Tuning the uniaxial stress of TaC (rock salt) by strain along [111] under uniaxial stress

This section finds, by PBE calculations in CP2K 2026.2, the strain along [111] under uniaxial stress at which the uniaxial stress of TaC (rock salt) comes within 0.6 GPa of 6.2 GPa. Calculations are available only at -1.5, -0.75, +0.75 and +1.5 %.

At -1.5 %, the calculation yields -6.5 GPa. It is known that more stretching needs more tensile stress. As the value so far is too low, the search continued with -0.75 %. The result was -3.2 GPa. By a linear estimate from the two latest runs, the target lies at about +1.39 %. The run is made at +1.5 %, the nearest possible setting, and gives 6.4 GPa. This is within the tolerance of the target, and the search ends.